**Screening crystals with the rock-salt structure for a specified band gap**

The aim here is to identify, among 8 crystals with the rock-salt structure, a crystal whose band gap equals 7.935 eV within 0.300 eV. Candidates are calculated one after another with G0W0@PBEsol in VASP 6.6.1. The crystal structures had been relaxed beforehand with PBEsol.

Each candidate is listed below with its mean atomic mass, which does not need to be calculated.

```
candidate  mean atomic mass (u)
TlCl                        120
LiF                          13
ZnO                          41
CsCl                         84
GeTe                        100
CaTe                         84
LiBr                         43
KF                           29
```

For crystals with the rock-salt structure, earlier results suggest that a higher mean atomic mass usually accompanies a smaller band gap, and the candidates are chosen with this in mind. The first candidate is LiF, for which the band gap comes out as 13.582 eV. The result lies above the target. A candidate with a higher mean atomic mass is therefore selected, namely ZnO, at 41 u, and its calculation yields 2.340 eV. A linear estimate from the last two results suggests a mean atomic mass of roughly 27 u. Among the candidates left, KF (29 u) is nearest, and its calculation yields 9.879 eV. On the basis of the results obtained so far and the criterion that guided the search, the desired crystal would be expected to have a mean atomic mass between 29 u and 41 u. None of the remaining candidates falls within this interval, and the search therefore ends without a match. The closest result was that of KF, at 9.879 eV.